Among 9 crystals of space group Pmmm that contain nitrogen, a minimum direct gap of 0.732 eV (tolerance 0.010 eV) is sought. Each candidate is calculated in turn with PBE using VASP.

Earlier calculations give the mean nearest-neighbour distance of each candidate:

```
candidate  mean nearest-neighbour distance (Å)
Sc3AlN4                                   2.18
YScGaN3                                   2.25
Y2ScInN4                                  2.36
Sc6AlInN8                                 2.19
YScInN3                                   2.33
Sc3InN4                                   2.26
YScAlN3                                   2.20
Li3Cu3AsN                                 2.07
Sc3GaN4                                   2.21
```

Among crystals of space group Pmmm that contain nitrogen, a larger mean nearest-neighbour distance mostly goes with a larger minimum direct gap, according to earlier results. The search uses this.

1. The first candidate is Sc3GaN4, with a calculated minimum direct gap of 0.518 eV.
2. This is too low, so the next candidate has a larger mean nearest-neighbour distance: YScInN3, with 2.33 Å. It gives 1.035 eV.
3. The straight line through the last two results reaches the target at a mean nearest-neighbour distance of about 2.26 Å, and Sc3InN4 (2.26 Å) is closest among those left. It gives 0.728 eV.

This is the crystal that was looked for, after three runs.